At which biaxial strain in the (0001) plane does the density of YCr2BiO6 (R3) come to 6.48 g/cm³, within 0.01 g/cm³? We answer this with PBE calculations in GPAW 26.7.0. Runs are available at 0, +1.2, +2.4 and +3.6 % and at no other setting.

At 0 %, the first calculation yields 6.54 g/cm³.

With the value too high, the study turns to the side that the physics favours, because stretching a crystal usually lowers its density. It runs +2.4 % and obtains 6.43 g/cm³.

A straight line through the two latest points meets the target near +1.3 %. At +1.2 %, the closest available setting, we obtain 6.48 g/cm³.

This falls inside the tolerance, and no further run is needed.